## Searching crystals that contain niobium for a given minimum direct gap

To find which of 11 crystals that contain niobium reaches a minimum direct gap of 7.067 eV (within 0.100 eV), I calculated candidates one after the other using HSE06@PBE in GPAW. All structures had been relaxed beforehand with PBE+D3(BJ). Below is the mean atomic mass of each candidate, which was known beforehand.

\begin{tabular}{lrr}
\hline
candidate & structure & mean atomic mass (u) \\
\hline
Nb2BiSbCl16 & C2 & 54.2 \\
NbAlBr2N2 & Pm & 51.3 \\
Nb2O5 & C2/c & 38.0 \\
NbInP2Br2 & Pm & 71.6 \\
NaNbSb2O6 & P4mm & 45.5 \\
NbAsO4 & Pmn2\_1 & 38.6 \\
Nb2O5 & Pbam & 38.0 \\
NbSbCl8 & Cmmm & 49.8 \\
NbF5 & I4/m & 31.3 \\
LuNbP2I2 & Pm & 97.3 \\
NaLiNb2Br12 & Pc & 73.4 \\
\hline
\end{tabular}

Earlier results for crystals that contain niobium show that those with a higher mean atomic mass mostly have a smaller minimum direct gap, so I used that to guide the choice.

I started with NbSbCl8, which gave 2.001 eV.

Too low, so I picked NbF5, whose mean atomic mass of 31.3 u is lower. Its result was 7.009 eV.

That matches the target of 7.067 eV, so the search among the crystals ended here after two runs.